For SnSiO4 (Pmn2_1), the aim is a strain normal to the plane of 2.827 %, within 0.300 %. The question is what biaxial strain in the (001) plane gets there, and PET-MAD-S 1.6 calculations in UPET answer it. Runs are possible at -2.4, -1.2, +1.2 and +2.4 %, and at no other settings.

The first run, at +2.4 %, gives -2.408 %. It is well established that a crystal that is stretched in a plane usually gets thinner across it. Given that the current value is too low, +1.2 % is the natural next choice, and it yields -1.242 %. The last two points, joined by a straight line, suggest about -3.0 %. Taking the nearest setting, -2.4 %, the result is 2.705 %. That is within the tolerance, so the search ends after three runs.